### Tuning the density of Al4C3 (R-3m) through the strain along [0001] under uniaxial stress

I looked for the strain along [0001] under uniaxial stress at which Al4C3 (R-3m) has a density of 3.00 g/cm³, within 0.01 g/cm³. The runs used PBEsol in VASP. Keep in mind that the settings are limited to -2, -1, 0, +1 and +2 %.

First I tried 0 %. The result was 2.97 g/cm³. So far the value is too low. Since stretching a crystal usually lowers its density, the next setting should be -2 %. It gives 3.02 g/cm³. From the last two runs, a linear estimate gives roughly -1.2 %. So I ran -1 %, the nearest setting. That gave 3.00 g/cm³. This lies within the tolerance of the target. The search took three runs.